The aim is to find the biaxial strain in the (001) plane at which GeSnSeS3 (P1) has a volume per atom of 27.12 Å³, to within 0.05 Å³. Each run uses r2SCAN in VASP 6.6.1. No setting other than -1.5, 0, +1.5 and +3 % is available for a run.

The search begins at +1.5 %, which gives 27.78 Å³.

So far the result is too high. It is known that stretching a crystal usually gives it more volume. The search therefore moves to -1.5 %, which gives 27.09 Å³.

This meets the tolerance. The search is complete.